Among 14 crystals that contain bromine, which one has a minimum direct gap of 3.580 eV, within 0.200 eV? I find out with r2SCAN calculations in GPAW, one crystal at a time. Here is the formation energy of each candidate, as known from previous calculations.

| candidate | formation energy (eV/atom) |
|---|---|
| CsSnIBrCl (P4/mmm) | -1.4143 |
| CsBr (rock salt) | -2.1222 |
| CdBiS2Br (C2/m) | -0.7643 |
| Ca3AsBr3 (Pm-3m) | -2.1280 |
| Au2BrCl (P3m1) | 0.0174 |
| CsKGe2Br6 (Pm) | -1.3170 |
| Mg2PBr (P-6m2) | -0.9243 |
| KPbBr3 (cubic perovskite) | -1.4652 |
| Cs2PdBr4 (P4/mmm) | -1.5030 |
| Rb3SbBr6 (Fm-3m) | -1.5459 |
| K2GeBr6 (P2_1/c) | -1.3507 |
| Rb12IBr10Cl (C2/m) | -2.0567 |
| CsPbBr3 (Pnma) | -1.6207 |
| K2GeBr6 (Fm-3m) | -1.3448 |

Among crystals that contain bromine, earlier results show that a higher formation energy mostly comes with a smaller minimum direct gap. So I use the formation energy to decide which candidate to try.

I begin the search with Au2BrCl and obtain 0.298 eV. Too low. The next candidate should have a lower formation energy, so I pick CsKGe2Br6 (-1.3170 eV/atom), which gives 3.555 eV. It matches the target of 3.580 eV within the tolerance, so this is the crystal I was looking for.